## Searching crystals of three elements for a chosen effective hole mass

Calculations with PBE in Quantum ESPRESSO search 8 crystals of three elements for an effective hole mass of 1.89 mₑ, within 0.06 mₑ, one candidate at a time. Before these calculations, the crystal structures had been relaxed with PBEsol. The table below collects the band gap of every candidate, taken from earlier calculations.

```
candidate	band gap (eV)
Al6P5N (P31m)	1.5
GaCuS2 (I-42d)	0.9
BaLiP (P-62m)	0.8
YAlN2 (Pm)	1.0
Ga4SeS3 (Pm)	1.7
ScTaO4 (I-4m2)	2.8
YNbO4 (P-1)	3.3
RbLiS2 (P3m1)	1.4
```

Among crystals of three elements, a larger band gap mostly goes with a larger effective hole mass, as earlier results show. The search uses this to pick candidates. We begin with Ga4SeS3 and obtain 0.59 mₑ. To raise the result, the next candidate is YNbO4, whose band gap of 3.3 eV is larger. It gives 1.89 mₑ. This meets the target of 1.89 mₑ, so this crystal is the one sought.